## Finding the biaxial strain in the (0001) plane that gives LuYSe2F2 (R-3m) a target mean nearest-neighbour distance

We want the mean nearest-neighbour distance of LuYSe2F2 (R-3m) to come to 2.585 Å, give or take 0.002 Å, and we look for the biaxial strain in the (0001) plane that does this. Each run is a MACE-MPA-0 calculation in MACE. We can only run the calculation at the following settings: -1.6, -0.8, 0, +0.8 and +1.6 %.

The first run, at 0 %, gives 2.596 Å.

The value so far is too high. Since stretching a crystal usually moves its atoms apart, the next run uses −0.8 %, which gives 2.585 Å.

With this, we are within the tolerance of the target, and no further runs are needed.